Candidates: 12 crystals that contain sodium. Target mean nearest-neighbour distance: 2.4316 Å, within 0.0400 Å. Method: SCAN in VASP 6.6.1, one candidate at a time. The table below gives the known mean atomic mass of each candidate.

```
candidate  structure  mean atomic mass (u)
KNa3O2         Pn-3m                 23.34
KNaNb2O6        Pmm2                 34.39
NaScF4          R-3m                 23.99
NaSiNO           R3m                 20.27
NaTaO3           R3c                 50.39
NaZnCuTe2      P-4m2                 81.42
NaInO2      P6_3/mmc                 42.45
NaF        rock salt                 20.99
NaGeNO           R3m                 31.41
NaNO3           R-3c                 17.00
KNa3Te2O6        P-3                 38.27
NaAu       CsCl type                109.98
```

Earlier results cover crystals that contain sodium. In these, the mean nearest-neighbour distance is mostly larger where the mean atomic mass is higher. The search uses this as a guide. The search starts with NaNO3. The result is 1.4764 Å. The value lies below the target. A candidate with a higher mean atomic mass is needed. NaZnCuTe2, at 81.42 u, gives 2.7282 Å. The result is too high. Next is NaTaO3, with a lower mean atomic mass (50.39 u). It gives 2.0035 Å. The search is complete, with three runs made in total. It did not find the wanted crystal. Its mean atomic mass should be between 50.39 u and 81.42 u, judging by the results and the search rule. The untried candidates all lie outside that range. NaZnCuTe2's result of 2.7282 Å was the closest.